Control of density in NbW (Cmmm) by pressure

At what pressure does the density of NbW (Cmmm) reach 13.740 g/cm³, within 0.030 g/cm³? Calculations with PBE in VASP are used to answer this. The available settings are limited to 0, 3, 6, 9 and 12 GPa.

The first run, at 0 GPa, gives 13.572 g/cm³. The value so far is too low. Since pressure raises the density, the next setting is 3 GPa, which gives 13.742 g/cm³. The result lies within the tolerance, so the search stops here.